The question: which of 10 point defects in crystals that contain mercury has a maximum gap near the Fermi level of 0.197 eV, within 0.040 eV? The maximum gap near the Fermi level is calculated with PBE in VASP 6.6.1, for one candidate at a time. Below is the distance to the site's neighbours for each candidate. These values come from earlier calculations.

| candidate | crystal structure | defect | mean distance to neighbours (Å) |
|---|---|---|---|
| Zn2Cd2HgS5 | R3m | Cl-doped, cell of 30 atoms | 2.86 |
| Al2HgS4 | spinel | 6.25% Co | 2.32 |
| HgZnTe2 | P3m1 | 11.1% Bi | 3.04 |
| Zn5HgSe3S3 | P3m1 | P-doped, cell of 36 atoms | 2.42 |
| MgHgF4 | Cmmm | S-doped, −0.8% biaxial strain in the (100) plane, cell of 24 atoms | 2.36 |
| Cd4HgTe5 | R3m | Mg-doped, cell of 30 atoms | 2.82 |
| ZnHgC2O6 | R-3 | Bi-doped, cell of 40 atoms | 2.42 |
| SrHgPBr | Pmm2 | Sb-doped, cell of 32 atoms | 2.73 |
| Cd4HgS5 | R3m | Cl-doped, cell of 30 atoms | 2.93 |
| Cd2HgSeS2 | P3m1 | Al-doped, cell of 24 atoms | 2.41 |

We use a rule from earlier results for point defects in crystals that contain mercury. A larger distance to the site's neighbours usually comes with a smaller maximum gap near the Fermi level. This guides the choice. Start with Cl-doped Cd4HgS5. The calculated maximum gap near the Fermi level is 0.328 eV. Too high. The next candidate should have a larger distance to the site's neighbours. We take HgZnTe2 with 11.1% Bi (3.04 Å), which gives 0.201 eV. The search ends here. This crystal is the one.